# Matching a wanted electron affinity within films with (110) faces that contain iodine

The task is to find which of 11 films with (110) faces that contain iodine reaches an electron affinity of 1.79 eV ±0.10 eV. Candidates are run one by one with PBEsol in VASP 6.6.1.

Each candidate's band gap, from earlier calculations:

```
candidate,crystal structure,film,band gap (eV)
AgI(110),rock salt,8.5 Å,1.05
Cs2PtI2Br4(110),–,"8 Å, I at the surface",0.88
CsRb2I3(110),–,"10 Å, Rb at the surface",3.05
Li3Cu2I5(110),–,"10 Å, Cu at the surface",1.53
AgAsPI(110),Pmm2,5.5 Å,0.34
Li3Ag2I5(110),–,"10 Å, Ag at the surface",1.70
Na3Ag2I5(110),–,"11 Å, Ag at the surface",1.73
RbI(110),CsCl type,18.5 Å,3.20
Cs3I2Br(110),P4/mmm,12.5 Å,3.63
Na3Li2I5(110),–,"11 Å, Li at the surface",3.16
Ag3IBr2(110),I4/mmm,8.7 Å,0.85
```

For films with (110) faces that contain iodine, previous calculations show band gap and electron affinity mostly moving in opposite directions: a larger band gap, a smaller electron affinity. The choice follows from that.

First up: Cs2PtI2Br4(110), giving 4.76 eV. Too high. A larger band gap should help, so Cs3I2Br(110) (3.63 eV) comes next and yields 1.44 eV. A linear estimate from the last two points gives a band gap of about 3.34 eV. RbI(110) (3.20 eV) is nearest and gives 1.77 eV. That is the one, so no further candidates need to be checked.